Mean nearest-neighbour distance of WMo3Se4S4 (Pm) as a function of biaxial strain in the (001) plane

Aim: find the biaxial strain in the (001) plane at which WMo3Se4S4 (Pm) has a mean nearest-neighbour distance of 2.4192 Å, within 0.0010 Å. Method: PET-OMAD-S+D3(BJ), run in UPET. Calculations are limited to -3, -2, -1 and 0 %.

The first run, at 0 %, gives 2.4215 Å. So far the result is too high. It is known that stretching a crystal usually moves its atoms apart. The search therefore moves to −1 %, which gives 2.4154 Å. The results for −1 % and 0 % lie on either side of 2.4192 Å. These are adjacent settings, so there is nothing left to try, and neither is within the tolerance. Of the two, 0 % comes closer with 2.4215 Å. Interpolating linearly gives about −0.4 % for the target.